Setting the minimum optical phonon frequency of NbN (WC type) with the biaxial strain in the (10-10) plane: a worked example

Here is our question. At which biaxial strain in the (10-10) plane does the minimum optical phonon frequency of NbN (WC type) reach 537 cm⁻¹, within 2 cm⁻¹? We answer it with PBE calculations in VASP 6.6.1. Keep in mind that only a few settings are available. They are -2.4, -1.6, -0.8 and 0 %.

We begin at 0 %. The first run gives 505 cm⁻¹. A result that is too low at the outermost setting leaves only one direction open. The subsequent run therefore used -1.6 %, for which the value was 526 cm⁻¹. Let us use a straight line through the last two results. It suggests about -2.44 %. The closest setting we can run is -2.4 %. The result there is 537 cm⁻¹. We have hit the target within the tolerance. The search is over.